At which strain along [11-20] under uniaxial stress does the maximum zone-centre phonon frequency without LO shift of GaInSeS (R3m) reach 289.2 cm⁻¹, within 0.5 cm⁻¹? We answer this with PBE+D3(BJ) calculations in VASP. The calculations are limited to a fixed set of settings, namely -3, -1.5, 0 and +1.5 %.

The first run, at -3 %, gives 299.3 cm⁻¹. With the first run already at an end of the range and its value too high, there was just one direction left to go. Moving that way to -1.5 % gave 295.9 cm⁻¹. A straight line through the last two runs reaches the target at about +1.5 %. The nearest available setting is +1.5 %, which gives 289.2 cm⁻¹. With the result inside the tolerance around the target of 289.2 cm⁻¹, the search is complete.